Finding a crystal with a set Debye temperature among crystals that contain sulfur

Runs with PBEsol in GPAW 26.7.0 are used to find a crystal with a Debye temperature of 385.4 K, within 4.0 K. There are 8 crystals that contain sulfur to choose from, and they are calculated one at a time.

The table shows the mean nearest-neighbour distance for each candidate. These values were obtained in earlier calculations.

```
candidate     structure  mean nearest-neighbour distance (Å)
Y4As2S3           P-6m2                                 2.71
SrLi2GeS4         I-42m                                 2.39
K4SnS4            P-43m                                 2.75
Zn2InCuS4         I-42m                                 2.32
MgS            wurtzite                                 2.44
ZnCu2SiS4           I-4                                 2.21
Zn3Te2S           I-4m2                                 2.49
CdCu2SiSe2S2       Fmm2                                 2.28
```

The choice of candidates is guided by earlier results. For crystals that contain sulfur, those with a larger mean nearest-neighbour distance mostly have a lower Debye temperature. A first calculation for Zn3Te2S yields a Debye temperature of 252.6 K. This result is too low. A crystal with a smaller mean nearest-neighbour distance is therefore next. This is ZnCu2SiS4, with a mean nearest-neighbour distance of 2.21 Å. It gives 386.0 K. The result matches the target of 385.4 K within the tolerance. The search ends with this crystal.